The aim is to find, among 12 crystals of space group Fm-3m, one with a band gap of 1.8 eV (tolerance 0.3 eV). Each candidate is calculated in turn with HSE06@PBE in GPAW 26.7.0. Structures were not relaxed at this level but taken from an r2SCAN relaxation. Known beforehand for each candidate is its mean atomic mass:

```
candidate   mean atomic mass (u)
K2AgSbF6                   42.18
BaSrZr2O6                  50.34
Sr2YSbO6                   48.19
Cs2AgSbBr6                 97.49
K2TaSbO6                   47.69
K2HfF6                     41.19
K2AgSbCl6                  52.05
Ba3WO6                     69.18
Cs2LiBiCl6                 69.44
LuYF6                      47.23
K2AgSbBr6                  78.72
Ba2YNbO6                   55.25
```

The choice is guided by earlier results for crystals of space group Fm-3m, where a higher mean atomic mass mostly came with a smaller band gap.

The calculated band gap of Cs2LiBiCl6, the first candidate, is 4.5 eV. Too high, so next a crystal with a higher mean atomic mass: K2AgSbBr6 (78.72 u), which gives 1.5 eV. That is close enough to 1.8 eV to be within the tolerance, so this crystal is the one sought.